At which strain along a shortest lattice vector under uniaxial stress does the minimum direct gap of BiSbTe3 (single layer) reach 0.92 eV, within 0.01 eV? Calculations with PBEsol in VASP 6.6.1 answer this. Calculations can be done at 0, +1, +2 and +4 % and at no other setting.

A first calculation at 0 % yields 1.04 eV. A value that is too high at the outermost setting leaves a single direction open. The search therefore continues with +2 % and obtains 0.92 eV. The result lies close enough to 0.92 eV, so the search stops after two runs.